This experiment searches 9 films that contain lithium for a band gap of 4.07 eV, allowing 0.20 eV either way. Each candidate is calculated separately with PBEsol, using VASP 6.6.1. Before the search starts, the mean nearest-neighbour distance of the candidates is already available from earlier calculations. The values are collected here.

```json
[
  {"candidate": "LiScS2(11-20)", "crystal structure": "P-6m2", "film": "13.0 Å", "mean nearest-neighbour distance (Å)": 2.465},
  {"candidate": "LiInO2(11-20)", "crystal structure": "R-3m", "film": "4.8 Å", "mean nearest-neighbour distance (Å)": 2.009},
  {"candidate": "LiCl(110)", "crystal structure": "–", "film": "7 Å, Li at the surface", "mean nearest-neighbour distance (Å)": 2.365},
  {"candidate": "LiInSn(110)", "crystal structure": "half-Heusler", "film": "9.4 Å", "mean nearest-neighbour distance (Å)": 2.865},
  {"candidate": "LiAg2Sn(110)", "crystal structure": "Heusler", "film": "4.6 Å", "mean nearest-neighbour distance (Å)": 2.771},
  {"candidate": "Li2PdO2(010)", "crystal structure": "Immm", "film": "5.7 Å", "mean nearest-neighbour distance (Å)": 1.926},
  {"candidate": "Li2InNi(110)", "crystal structure": "F-43m", "film": "4.3 Å", "mean nearest-neighbour distance (Å)": 2.538},
  {"candidate": "LiNbO3(0001)", "crystal structure": "R-3", "film": "9.4 Å", "mean nearest-neighbour distance (Å)": 1.915},
  {"candidate": "LiPb(110)", "crystal structure": "CsCl type", "film": "9.9 Å", "mean nearest-neighbour distance (Å)": 3.036}
]
```

In earlier results for films that contain lithium, those with a larger mean nearest-neighbour distance mostly had a smaller band gap. This trend is used to decide which candidate to try next.

LiPb(110) is calculated first, and its band gap is 0.00 eV. Because the last result falls short of the target, LiInO2(11-20) is taken next for its smaller mean nearest-neighbour distance of 2.009 Å. Its result is 1.17 eV. The value is too low, so the search turns to a smaller mean nearest-neighbour distance: LiNbO3(0001), at 1.915 Å, gives 4.03 eV. With this the search is complete. This crystal meets the target of 4.07 eV within the tolerance.